I look among 11 crystals that contain antimony for one with a minimum direct gap of 0.54 eV within 0.07 eV, calculating each candidate in turn with PBEsol in VASP.

Earlier calculations provide the volume per atom for each candidate, as follows.

| candidate | structure | volume per atom (Å³) |
|---|---|---|
| MgVSbO6 | Cm | 11.669 |
| K3SbS4 | I-43m | 28.201 |
| SnSb2O6 | P-31m | 14.258 |
| Ta2SbAsO8 | P1 | 13.011 |
| Li2Be2SbAs | P-6m2 | 17.017 |
| Al3Ga2InSb6 | Pm | 29.881 |
| Na3Sb | Fm-3m | 25.799 |
| WSb2O6 | Aea2 | 13.504 |
| AlGa3Sb4 | P-43m | 28.731 |
| Mg4SbNCl2 | I-4m2 | 19.404 |
| Li2NbSbO6 | Amm2 | 14.195 |

In earlier results for crystals that contain antimony, the minimum direct gap mostly falls as the volume per atom rises, so a larger volume per atom points to a smaller minimum direct gap. I picked candidates on that basis.

The first candidate is Li2NbSbO6, with a minimum direct gap of 1.55 eV.

That is too high, so I take a crystal with a larger volume per atom next: Na3Sb, with 25.799 Å³. It gives 0.49 eV.

This is the crystal I was looking for.